Finding the biaxial strain in the (001) plane that gives Ga5InN6 (Cm) a wanted mean nearest-neighbour distance

At which biaxial strain in the (001) plane does the mean nearest-neighbour distance of Ga5InN6 (Cm) reach 1.9709 Å, within 0.0020 Å? We answer this with PBEsol calculations in Quantum ESPRESSO. Only the settings 0, +1.5, +3 and +4.5 % are available for runs.

A first run at 0 % gives 1.9578 Å. Because stretching a crystal usually moves its atoms apart, a value that is too low points to +1.5 %. That run gives 1.9675 Å.

Closer, but not there yet, so the next run goes on to +3 %: 1.9758 Å. No setting hits the target. The neighbours +1.5 % and +3 % give results on either side of 1.9709 Å, but neither is within the tolerance. The closer one is +1.5 %, with 1.9675 Å. A straight line between the two reaches 1.9709 Å at about +2.1 %.

The table below lists all runs described above, in the order in which they were made.

```
strain (%)  mean nearest-neighbour distance (Å)
0                                        1.9578
1.5                                      1.9675
3                                        1.9758
```